# Notes on strain along [010] under uniaxial stress and the target density of WMoN2 (Pmm2)

The density of WMoN2 (Pmm2) should come to 12.49 g/cm³ (tolerance 0.01 g/cm³). The strain along [010] under uniaxial stress is varied, and each setting is calculated with r2SCAN in VASP 6.6.1. We can set up runs at -0.75, 0, +0.75 and +1.5 % and at no other setting.

Run 1, at 0 %, yields 12.53 g/cm³. So far the value is too high. Known from physics: stretching a crystal usually lowers its density. Next run uses +1.5 % and gives 12.45 g/cm³.

On a linear estimate the target lies at about +0.75 %. The closest setting that can be run is +0.75 %: 12.49 g/cm³. That is within the tolerance of the target, so the search stops here.